This part looks for the biaxial strain in the (001) plane that gives Na3SbSe4 (I-43m) a minimum direct gap of 0.683 eV, within 0.007 eV. All runs use PBEsol in CP2K. The settings we can compute are limited to -2.4, -1.2, 0, +1.2 and +2.4 %.

At 0 %, the first run gives 0.655 eV.

The value is too low. With a single run we cannot yet tell the direction, so the next run is at +2.4 %, which gives 0.685 eV.

This is close enough to the target of 0.683 eV, and the search ends after two runs.

To hit 0.683 eV exactly, interpolation between the runs points to about +2.24 %.